Hunting for a particular maximum zone-centre phonon frequency without LO shift among crystals that contain silicon

Among 8 crystals that contain silicon, is there one whose maximum zone-centre phonon frequency without LO shift comes to 299.7 cm⁻¹, within 20.0 cm⁻¹? The maximum zone-centre phonon frequency without LO shift of each candidate is worked out in turn, using MACE-MPA-0 in MACE.

The table that follows sets out the volume per atom for each candidate, taken from earlier calculations.

| candidate | structure | volume per atom (Å³) |
|---|---|---|
| CoPdPt2Si2Ge2 | Pm | 14.985 |
| ZnCuSi2O6 | R3 | 9.344 |
| CoRuSi4 | C2/m | 13.863 |
| Co3RuSi3Ge | R3 | 11.793 |
| ZrHfSiSnO8 | Pmmm | 11.739 |
| Ba2Sr2Si5Sn3 | Cm | 28.218 |
| Co3Pd3Si2Ge | P-6 | 12.933 |
| ZrSiN2O | Cm | 14.789 |

Earlier results for crystals that contain silicon show that those with a larger volume per atom mostly have a lower maximum zone-centre phonon frequency without LO shift, which helps to guide the choice.

We start with Co3Pd3Si2Ge, which gives 353.4 cm⁻¹. Since the value is above the target, a crystal with a larger volume per atom comes next. CoRuSi4, whose volume per atom is 13.863 Å³, yields 358.8 cm⁻¹. Here the rule of thumb fails: the value for CoRuSi4 moves away from the target, so the volume per atom cannot be all that matters. The search carries on. Since the value is above the target, a crystal with a larger volume per atom comes next. CoPdPt2Si2Ge2, whose volume per atom is 14.985 Å³, yields 349.2 cm⁻¹. Too high, so we turn to a larger volume per atom, choosing Ba2Sr2Si5Sn3 (28.218 Å³), which gives 302.6 cm⁻¹. With that result, the search has found its crystal, after four runs.